### Finding a crystal of a chosen elastic constant C11 among crystals of space group P4/mmm that contain palladium

Among 11 crystals of space group P4/mmm that contain palladium, one with an elastic constant C11 of 159 GPa, within 5 GPa, is to be found. Candidates are calculated one at a time with PET-OMat-S in UPET 0.3.1. The candidates and their mean nearest-neighbour distance, taken from earlier calculations:

| candidate | mean nearest-neighbour distance (Å) |
|---|---|
| Fe4Ni2PdPt | 2.5958 |
| CuPd2Sn | 2.7949 |
| Al4NiPd | 2.4911 |
| Co2PdRu | 2.5450 |
| InPd2Sb | 2.9079 |
| PdIrSi2 | 2.6254 |
| Ta6PdPt | 2.8284 |
| Y2ZnPdSn4 | 3.1487 |
| LiPd2Bi | 2.8304 |
| Ba2Ca2HgPd3O8 | 2.1899 |
| MnFePd2 | 2.6962 |

The choice was guided by earlier results for crystals of space group P4/mmm that contain palladium: where the mean nearest-neighbour distance is larger, the elastic constant C11 is mostly lower.

The search starts with Al4NiPd, for which an elastic constant C11 of 209 GPa is obtained. Since the last value exceeds the target, a candidate with a larger mean nearest-neighbour distance is chosen. MnFePd2 (2.6962 Å) gives 156 GPa. This crystal meets the target. The search was completed in two runs.